For Ga2TeS2 (I4_1md), we search for the pressure that gives a density of 4.86 g/cm³, within 0.03 g/cm³. Each run uses PBEsol in GPAW 26.7.0. We can run the calculations only at 0, 1, 2 and 4 GPa.

The first run, at 2 GPa, gives 4.61 g/cm³. The current value is too low. Physics tells us that pressure raises the density. On that basis we pick 4 GPa next and get 4.85 g/cm³. This lies within the tolerance, so the search stops here after two runs.